Choosing the biaxial strain in the (001) plane for a desired minimum direct gap in TiPbO4 (Cmmm)

The aim of this search is to find the biaxial strain in the (001) plane at which the minimum direct gap of TiPbO4 (Cmmm) reaches 0.88 eV, within 0.01 eV. The question is answered with PBE calculations in GPAW 26.7.0. The geometries were taken from an earlier relaxation with LDA. Runs can be carried out only at -1.2, 0, +1.2 and +2.4 %, so the answer has to be found among these settings.

Starting at +2.4 %, the calculation returns 0.65 eV. With the first run at an extreme setting and its value too low, all remaining choices lay on one side. Of these, 0 % was taken next. Its result was 0.80 eV. A linear estimate from the last two points puts the target at roughly -1.3 %. The next run is therefore made at -1.2 %, the nearest available setting, and gives 0.88 eV. With this result the target of 0.88 eV is met within the tolerance, and the search ends.